### Searching crystals of the ReO3 type for a target lattice parameter a

The task is to find, among 12 crystals of the ReO3 type, one with a lattice parameter a of 4.87 Å within 0.05 Å. Candidates are calculated one after another using PET-OMAD-S in UPET.

The following table gives the known mean atomic mass for each candidate.

\begin{tabular}{lr}
\hline
candidate & mean atomic mass (u) \\
\hline
WSe3 & 105.19 \\
BiF3 & 66.49 \\
MoSe3 & 83.22 \\
OsO3 & 59.56 \\
MoS3 & 48.03 \\
MoO3 & 35.99 \\
LuF3 & 57.99 \\
ScF3 & 25.49 \\
AlF3 & 20.99 \\
InF3 & 42.95 \\
WO3 & 57.96 \\
ReO3 & 58.55 \\
\hline
\end{tabular}

Previous work on crystals of the ReO3 type shows that a higher mean atomic mass mostly comes with a larger lattice parameter a, which gives us a sensible order in which to try the candidates.

First, WO3 is calculated, giving a lattice parameter a of 3.81 Å. Since the value is too low, we try WSe3, whose mean atomic mass is higher at 105.19 u. The result is 4.88 Å. The target of 4.87 Å is met within the tolerance, so this is the crystal we wanted.